We want the biaxial strain in its plane that brings the minimum direct gap of PbSe (single layer) to 1.455 eV. A deviation of up to 0.006 eV is accepted. The runs use optB88-vdW, in SIESTA. We can only run the calculations at -1.2, 0, +1.2 and +2.4 %.

To begin, we take 0 %. This yields 1.417 eV.

This falls short of the target. One result alone does not show the direction, so the next run is at +2.4 %. It returns 1.488 eV.

Fit a straight line to the last two points. It meets the target at about +1.3 %. So the next run is at +1.2 %, the nearest setting, and gives 1.455 eV.

That is close enough to 1.455 eV. The search stops after three runs.